We searched for the strain along [0001] under uniaxial stress that brings the uniaxial stress of CaTiMoO6 (P312) to -1.7 GPa within 0.2 GPa, using PBE in CP2K. No setting other than -2, -1, +1 and +2 % can be run.

At -1 %, the starting value is -0.9 GPa.

Because more stretching needs more tensile stress, a result that is too high points to -2 %. That run gives -1.8 GPa.

The result is within tolerance, which ends the search after two runs.

By interpolation, the value -1.7 GPa itself lies at about -1.89 %.